The task was to identify which of 9 crystals of space group P6_3mc has a band gap of 0.82 eV within 0.20 eV. The band gap was computed successively for individual candidates with PBEsol in the unnamed plane-wave code. For all candidates, the mean atomic mass is known in advance, as listed below.

| candidate | mean atomic mass (u) |
|---|---|
| HgS | 116 |
| MgSe | 52 |
| SiGe | 50 |
| MgS | 28 |
| LiBH4 | 4 |
| SnCl | 77 |
| SnS2 | 61 |
| PbI2 | 154 |
| ScHO2 | 19 |

For crystals of space group P6_3mc, earlier results indicate that the band gap is mostly smaller where the mean atomic mass is higher. The search made use of this relation.

1. We began with ScHO2, for which the band gap is 4.37 eV.
2. With the value above the target, the search moved to SnCl, a crystal with a higher mean atomic mass (77 u), which gives 0.00 eV.
3. Linear estimation from the two most recent results points to a mean atomic mass of about 66 u. Among the remaining crystals, SnS2, with 61 u, is closest and gave 1.27 eV.

The search concluded without a match. On the basis of the results obtained and the rule that guided the selection, the desired crystal should have a mean atomic mass between 61 u and 77 u, but none of the untried candidates falls within this interval. The closest result was that of SnS2, at 1.27 eV.